The task is to pick, from 9 crystals of space group R3m, one with a lattice thermal conductivity at 300 K of 5.7 W/(m K), allowing 1.0 W/(m K) either way. The lattice thermal conductivity at 300 K of each candidate is calculated with PET-MAD-S 1.6 in UPET, one at a time.

We begin with what earlier calculations tell us: the Debye temperature of every candidate, shown in the table below.

```
candidate   elastic Debye temperature (K)
CuGeAsS                             320.3
Al4AsP3                             489.4
Al7Sb2As4P                          354.9
CuGeAsSe                            281.3
Zn5Cd2Te7                           201.2
Al5SbAsP3                           417.8
Al4Sb3As                            295.4
Al2GaIn2P5                          378.6
Zn5Cd2Se7                           240.9
```

For crystals of space group R3m, earlier results show that the Debye temperature and the lattice thermal conductivity at 300 K mostly rise together, so that a higher Debye temperature goes with a higher lattice thermal conductivity at 300 K. We used this trend to pick the next candidate.

Our first choice is Al7Sb2As4P, with a calculated lattice thermal conductivity at 300 K of 30.1 W/(m K). That is too high. The next candidate should have a lower Debye temperature, so we choose Zn5Cd2Se7, with 240.9 K, and obtain 6.0 W/(m K). This crystal fulfils the target of 5.7 W/(m K). It is the one we were looking for, found after two runs.